At what biaxial strain in the (110) plane does the density of HfTiPb2O6 (P4mm) come to 9.01 g/cm³, give or take 0.02 g/cm³? This search answers the question with PBEsol calculations run in VASP. Runs are available at -1.6, -0.8, 0, +0.8 and +1.6 % and at no other settings.

Starting at +0.8 %, we get a result of 9.12 g/cm³. The value obtained so far is too high. Since stretching a crystal usually lowers its density, the next run uses +1.6 %, which gives 9.02 g/cm³. The result is close enough to the target of 9.01 g/cm³, and no further runs are needed.